At which biaxial strain in the (0001) plane does the mean nearest-neighbour distance of AlInFe2Co4 (R-3m) reach 2.4402 Å, within 0.0010 Å? Calculations with PBE in the unnamed code are used to find out. Runs can be done only at 0, +1.2, +2.4 and +3.6 %, and at no other settings.

We start at +3.6 %, which gives 2.4184 Å. Run one used an extreme setting, and its value was too low. That leaves settings on one side only, and +2.4 % comes next, giving 2.4266 Å.

Drawing a straight line through the last two results puts the target near +0.4 %. We run the nearest available setting, 0 %, and get 2.4404 Å. This result is within tolerance, and the search is done.